Candidates are drawn from 8 crystals of space group Im-3m, and for each in turn the density of states near the Fermi level is calculated with PBEsol in ABINIT. The aim is a value of 0.55 states/eV per atom, within 0.02 states/eV per atom.

The volume per atom of each candidate is known from earlier calculations and is listed below.

| candidate | volume per atom (Å³) |
|---|---|
| V7Pt | 13.076 |
| V7Rh | 12.905 |
| Ta3W5 | 16.278 |
| Nb3W5 | 16.282 |
| MnGa4 | 16.779 |
| TaW7 | 15.886 |
| V3Mo5 | 14.365 |
| Ta3Mo5 | 16.071 |

In earlier results for crystals of space group Im-3m, those with a larger volume per atom have mostly shown a lower density of states near the Fermi level. The search makes use of this.

V7Pt is taken first. Its density of states near the Fermi level is 0.92 states/eV per atom. With the result above the target, V3Mo5 follows, having a volume per atom of 14.365 Å³, which is larger. Its result is 0.54 states/eV per atom. The result falls within the tolerance of the target, so this is the crystal being sought.